Among 9 crystals of space group I-4m2, the aim was a density of 3.9 g/cm³ to within 0.1 g/cm³. Each candidate was calculated in turn with LDA in CP2K. Below is the mean atomic mass of each candidate, which was known before the search.

```
candidate	mean atomic mass (u)
AlSb	74.37
InSb	118.29
Ti2Al3N3O4	23.56
Al2GaAs2P	50.75
Al3As2P	43.63
AlIn2SbAs2	88.04
Mg4SbI2N	60.85
Ga3AsN2	52.02
GaSb	95.74
```

The choice was guided by earlier results for crystals of space group I-4m2: a higher mean atomic mass mostly went with a higher density.

The density of AlIn2SbAs2, the first candidate, was 5.3 g/cm³. This was too high, so the next candidate had a lower mean atomic mass: Mg4SbI2N, at 60.85 u. It gave 4.3 g/cm³. A linear estimate from the last two results gave a mean atomic mass of about 49.97 u. The closest remaining candidate was Al2GaAs2P (50.75 u), which gave 3.9 g/cm³. That matched the target of 3.9 g/cm³, so the search stopped after three runs.